Searching among crystals that contain indium for a given band gap

The search concerns 10 crystals that contain indium, and the goal is a band gap of 0.5 eV, within 0.1 eV. With PBEsol in the unnamed plane-wave code, the candidates are calculated one at a time. As a starting point, the mean nearest-neighbour distance of each candidate is taken from earlier calculations and shown in the table.

```
candidate            mean nearest-neighbour distance (Å)
Al2Ga3InAs6 (Cm)                                    2.46
InSb (Pa-3)                                         2.83
Al3GaIn2P6 (Cm)                                     2.38
Ga3In2As5 (I-4m2)                                   2.50
InBN2 (R-3m)                                        1.99
In2AuCl3 (P-3m1)                                    2.92
InCu4Pd (F-43m)                                     2.55
TiIn2Co5N2 (I4/mmm)                                 2.08
InBO3 (R-3c)                                        1.54
ScGa2InO6 (P-3m1)                                   1.98
```

Earlier results for crystals that contain indium show that those with a larger mean nearest-neighbour distance mostly have a smaller band gap. This trend guides the choice of candidates.

1. A first calculation, for Ga3In2As5, yields a band gap of 0.0 eV.
2. Since the value falls short of the target, the search moves to Al3GaIn2P6, whose mean nearest-neighbour distance of 2.38 Å is smaller. Its result is 1.3 eV.
3. Fitting a straight line to the last two results gives about 2.45 Å as the mean nearest-neighbour distance for the target. With 2.46 Å, Al2Ga3InAs6 is the nearest candidate left, and it comes out at 0.5 eV.

This meets the target: Al2Ga3InAs6 gives 0.5 eV, after three runs in total.